Calculations with PBEsol in the unnamed plane-wave code are made one candidate at a time, to find which of 9 crystals of three elements has a mean nearest-neighbour distance of 2.681 Å, within 0.040 Å. For every candidate, the mean atomic mass is known in advance, as follows.

| candidate | structure | mean atomic mass (u) |
|---|---|---|
| Si3SnC4 | P3m1 | 31 |
| La11In9Ni4 | Cmmm | 117 |
| MgCuBi | P4/nmm | 99 |
| Ba3In2O6 | I4/mmm | 67 |
| In2BiSb | P4mm | 140 |
| Hf3NbO8 | Pmm2 | 63 |
| Cu4AgSn | C2 | 80 |
| Ti3NiSi4 | Pm | 39 |
| MnNi2P | Heusler | 51 |

Among crystals of three elements, a higher mean atomic mass has mostly gone together with a larger mean nearest-neighbour distance in earlier results, and that pattern guides the search.

1. The search starts with Ba3In2O6, which gives 2.240 Å.
2. Since the value is below the target, La11In9Ni4 follows, its mean atomic mass of 117 u being higher. It returns 2.988 Å.
3. A straight line through the last two results puts the target at a mean atomic mass of about 96 u. Of the candidates left, MgCuBi comes nearest (99 u), and it gives 2.777 Å.
4. Joining the last two results with a straight line points to a mean atomic mass of roughly 91 u. That makes Cu4AgSn, with 80 u, the next choice. It returns 2.601 Å.

After four runs, the search ends without a match. Judging by the results so far and the rule that steered the search, the crystal being sought should have a mean atomic mass between 80 u and 99 u, yet none of the untried candidates falls in that range. The nearest result came from Cu4AgSn, at 2.601 Å.